**A search over the pressure for a desired volume per atom in LiBO2 (P2_1/c)**

The question considered here is which pressure brings the volume per atom of LiBO2 (P2_1/c) to 7.99 Å³, to within 0.06 Å³. It is answered by calculations in ABINIT with PBEsol. Runs were possible at 0, 2, 4 and 6 GPa only, and the discussion below is confined to these settings.

The first calculation, at 0 GPa, gives 9.28 Å³. At 4 GPa, the calculation gives 8.35 Å³. This setting was selected because the preceding value was too high and because pressure lowers the volume per atom. From the last two runs, a linear estimate gives about 5.5 GPa. Of the available settings, 6 GPa lies closest, and it yields 8.01 Å³. The deviation from the target is within the tolerance. The search is accordingly complete after three runs.